# Search for a target band gap among crystals that contain lanthanum

We sought the crystal among 10 crystals that contain lanthanum whose band gap is 2.3 eV, within 0.1 eV. The band gap was calculated for one candidate at a time with HSE06 in VASP.

The volume per atom of each candidate is known from earlier calculations and is listed below.

```
candidate                 volume per atom (Å³)
LaYO3 (cubic perovskite)                 15.67
LaInAu2O4 (C2/m)                         17.11
LaY2Sc3O9 (Cm)                           12.87
LiLaO2 (P6_3/mmc)                        17.70
LaLuAl2O6 (P-3m1)                        12.39
LaLuAl2O6 (P4/mmm)                       10.28
LaAlS3 (R-3c)                            20.29
Ba2LaTaO6 (C2/m)                         16.08
La2MgGeO6 (R-3)                          11.67
LaYSi2O7 (C2/m)                          13.72
```

Among crystals that contain lanthanum, a larger volume per atom mostly goes with a smaller band gap, according to earlier results. We use this to guide the search.

LaLuAl2O6 (P-3m1) was calculated first and gave a band gap of 5.0 eV. The last result exceeded the target. We therefore moved to a larger volume per atom and calculated LaInAu2O4 (17.11 Å³), obtaining 2.5 eV. Drawing a straight line through the last two results gives a volume per atom of about 17.49 Å³ for the target. We chose LiLaO2, at 17.70 Å³, and obtained 4.6 eV. The result for LiLaO2 moved away from the target, against the rule of thumb. So the volume per atom is not all that counts. To lower the result, the next candidate needed a larger volume per atom. LaAlS3, with 20.29 Å³, gave 2.2 eV. After four runs, LaAlS3 gave 2.2 eV, which meets the target of 2.3 eV.